**Solving for the biaxial strain in the (001) plane at which AlGa2As3 (Imm2) reaches a target density**

The biaxial strain in the (001) plane is varied for AlGa2As3 (Imm2). The aim is a density of 4.759 g/cm³, with a tolerance of 0.006 g/cm³. VASP 6.6.1 computes each run with PBEsol. Only the following settings can be computed: -0.8, 0, +0.8 and +1.6 %.

A run at +0.8 % comes first. It returns 4.715 g/cm³. The value so far is too low. We know that stretching a crystal usually lowers its density. The next setting is therefore −0.8 %. It gives 4.796 g/cm³. Draw a straight line through the last two points. It meets the target near −0.07 %. At 0 %, the closest setting, we get 4.755 g/cm³. The target of 4.759 g/cm³ is met within the tolerance. The search stops here.

All runs from the steps above are collected below in the order in which they were made.

```
strain (%)  density (g/cm³)
0.8                   4.715
−0.8                  4.796
0                     4.755
```